In this search, the setting that changes is the strain along [010] under uniaxial stress, and the goal is a minimum direct gap of 2.21 eV for ZrTiO4 (Pmma), within 0.01 eV. All runs use PBEsol in SIESTA. It helps to keep in mind that the calculations cover just -1.5, -0.75, 0, +0.75 and +1.5 %, and nothing beyond these settings.

At 0 %, the starting point, the result is 2.19 eV. This falls short of the target. One result alone cannot tell us the direction to go, so we try -1.5 % next and get 2.25 eV. Drawing a straight line through the two most recent results points to about -0.50 %. We take the closest setting, -0.75 %, and get 2.22 eV. The target of 2.21 eV has now been reached closely enough, and the search finishes after three runs.

A summary of all these runs, in the order in which they were made, is given in the table.

```
strain (%)  minimum direct gap (eV)
0                              2.19
-1.5                           2.25
-0.75                          2.22
```